Matching a target Young's modulus within crystals that contain indium

We screened 11 crystals that contain indium for a Young's modulus of 80 GPa, within 5 GPa, by calculating one candidate at a time with PBEsol in VASP.

The following table lists the candidates together with their formation energy, taken from earlier calculations.

| candidate | structure | formation energy (eV/atom) |
|---|---|---|
| InAu2Pd | P4/mmm | -0.29 |
| Ga4InSb4P | I-4 | -0.14 |
| MgIn2GeN4 | I-4 | -0.34 |
| AlIn2Sb3 | I-4m2 | -0.08 |
| Ga3In2SbAs4 | I-4m2 | -0.19 |
| AlGa3InAs5 | Imm2 | -0.30 |
| Zr3InN4 | Pm-3m | -1.32 |
| In2Si | antifluorite | 0.22 |
| InCuAg2 | P3m1 | 0.11 |
| GaIn3Sb3P | Pm | -0.07 |
| In2CuAgTe4 | I-4 | -0.22 |

For crystals that contain indium, earlier results indicated that the Young's modulus was mostly lower when the formation energy was higher. The choice of candidates followed this trend.

We began with InCuAg2, which gave 69 GPa.

This result was too low, so a crystal with a lower formation energy was taken next: GaIn3Sb3P, with -0.07 eV/atom, gave 58 GPa.

The calculation for GaIn3Sb3P departed from the rule of thumb and moved the result away from the target, showing that more than the formation energy mattered. We continued the search. As the result was too low, Ga3In2SbAs4 followed, with a lower formation energy of -0.19 eV/atom. It gave 77 GPa.

This crystal was therefore identified as the one sought, and the search ended after three runs.